At which thickness of a hydrogen-capped film with (110) faces does the ionisation energy of SiC (zinc blende) reach 5.058 eV? A deviation of 0.004 eV is allowed. The runs use PBEsol in GPAW 26.7.0. The settings at which a calculation may be performed are restricted to 6.2, 9.2, 12.3 and 15.4 Å.

The first run is at 6.2 Å. It gives 5.149 eV.

The first value was too high. It came from a setting at the end of the range. Every other setting lies on the same side. We try 9.2 Å and get 5.085 eV.

The last change helped but fell short. Continue in the same direction to 15.4 Å. There the value is 5.055 eV.

This is within the tolerance. The search ends here.

All runs are collected in the table below. The order is the order of calculation.

```
thickness (Å)	ionisation energy (eV)
6.2	5.149
9.2	5.085
15.4	5.055
```